The question for SrS (rock salt) is which pressure puts its mean nearest-neighbour distance at 2.91 Å, allowing 0.01 Å either way. We find out with r2SCAN calculations in VASP. The settings available for the runs were 0, 2, 4, 6 and 8 GPa, and no others.

Starting with 6 GPa, we get 2.93 Å. The value so far is too high. Since pressure usually brings the atoms closer together, the next setting should lie on the side that corrects this, so we try 8 GPa, which gives 2.91 Å. With this result inside the tolerance, we can stop the search.